Target minimum direct gap: candidates among crystals that contain tin

We search 11 crystals that contain tin for a minimum direct gap of 0.64 eV, allowing 0.03 eV. The minimum direct gap of each candidate is computed separately with LDA in Quantum ESPRESSO 7.5. Before these calculations, all structures were relaxed with a different method, PBE+D3(BJ). The table below lists the mean atomic mass of each candidate, which is already known:

```
candidate   structure  mean atomic mass (u)
Pt2Sn2SeS7       P3m1                  77.6
HfSn4Se2S8       P3m1                  71.2
SnCl4            P2/c                  52.1
Sn3Se5S          P3m1                  87.0
Ti3SnN4Cl4       Cmm2                  38.3
PtSn2SeS5          Cm                  74.6
Sn2SeS3          P3m1                  68.8
CdSnO2         P2_1/m                  65.8
ZrHfSnS6         P3m1                  64.5
MgSnO3           P4mm                  38.2
SnSeS            P2/m                  76.6
```

Candidates are chosen using a trend seen in earlier results for crystals that contain tin. Those with a higher mean atomic mass mostly show a smaller minimum direct gap. The first candidate is PtSn2SeS5, and its minimum direct gap comes out as 1.04 eV. Too high. The next choice is Sn3Se5S, whose mean atomic mass of 87.0 u is higher, and its result is 0.65 eV. The result is close enough to 0.64 eV, and this crystal completes the search.